The share of Mo replaced by In at which the Young's modulus of Mo (bcc) reaches 295.29 GPa, within 10.00 GPa, was determined by calculations with PBE in the unnamed plane-wave code. Calculations are restricted to the settings 0, 12.5, 50 and 87.5 %, and no others can be run.

A value of 231.74 GPa was obtained from the first run, at 12.5 %.

Too low a value was obtained, and one run does not show which way to go. A second run at 87.5 % gave 26.69 GPa.

This moved away from the target, and the next run was made on the other side, at 0 %. It gave 294.90 GPa.

With this result the target of 295.29 GPa is reached within the tolerance, and the search was ended after three runs.

The table below gives every run mentioned above, in the sequence in which it was carried out.

| share replaced (%) | Young's modulus (GPa) |
|---|---|
| 12.5 | 231.74 |
| 87.5 | 26.69 |
| 0 | 294.90 |